To find the pressure that brings the density of As3Se2S (P-3m1) to 6.99 g/cm³, within a tolerance of 0.06 g/cm³, a sequence of PBEsol calculations was run with Quantum ESPRESSO 7.5. It should be kept in mind that the available settings are limited to 0, 5, 10, 15 and 20 GPa.

Starting at 0 GPa, one obtains 5.74 g/cm³. The result so far was too low, and since pressure raises the density, the next run used 10 GPa, which gave 6.45 g/cm³. The last step went in the right direction but not far enough, so the next run is made further on, at 15 GPa, giving 6.74 g/cm³. Drawing a straight line through the last two points suggests roughly 19.3 GPa, so the run is made at the nearest setting, 20 GPa, which yields 7.02 g/cm³. The result is therefore close enough to the target, and the search concluded after four runs.